### Si2GeN4 (P2_1/m): band gap as controlled by share of Si replaced by Hf

The question addressed here is what share of Si replaced by Hf gives Si2GeN4 (P2_1/m) a band gap of 3.6 eV, to within 0.1 eV. Each step is a calculation with LAK, carried out in VASP. All structures were relaxed with PBEsol in an earlier step, and were not relaxed again for these calculations. The available settings are limited to 0, 25, 50, 75 and 100 %.

A first calculation at 0 % returns 4.6 eV. The first run used a setting at one end of the available range, and its value was too high. Only settings on one side therefore remain, and the next is 50 %, which gives 2.9 eV. From a linear estimate the target should lie at roughly 29 %. The run is made at 25 %, the closest available setting, and returns 3.6 eV. The value is accepted, being within the tolerance, and the search ends.